Goal for Mg2AsI (R3m): find the biaxial strain in the (0001) plane that gives a strain normal to the plane of 1.1 %, to within 0.2 %. Runs are done in SIESTA at the LDA level. The available settings are -3, -1.5, +1.5 and +3 %, and no others can be run.

Beginning with -3 %, the value comes out at 2.0 %. So far the value is too high. Known from physics: a crystal that is stretched in a plane usually gets thinner across it. Next run uses +1.5 % and gives -0.9 %.

Drawing a straight line through the two latest results points to roughly -1.6 %. At -1.5 %, the nearest setting, the value is 1.0 %. Target reached, and the search ends after three runs.